TiSnPb2O6 (P4/mmm): band gap as a function of pressure

A search was made for the pressure that brought the band gap of TiSnPb2O6 (P4/mmm) to 2.289 eV, within 0.010 eV, using calculations with PBE in CP2K. The atomic positions and cell shapes were taken from an earlier relaxation with PBEsol. Only the settings 0, 4, 8 and 12 GPa were accessible to the calculations.

At 0 GPa, the initial calculation yielded 2.169 eV. Since the first run already lay at an end of the range and fell below the target, the remaining choices lay on a single side. The search moved to 8 GPa, where the result was 2.328 eV. Since the target fell between the values at 0 GPa and 8 GPa, an intermediate setting, 4 GPa, was chosen next. The result was 2.257 eV. Between the neighbouring settings 4 GPa and 8 GPa the value passed the target of 2.289 eV, yet both results remained outside the tolerance. Setting 4 GPa gave the closest value, 2.257 eV, and a straight line through the two results reached the target near 5.8 GPa.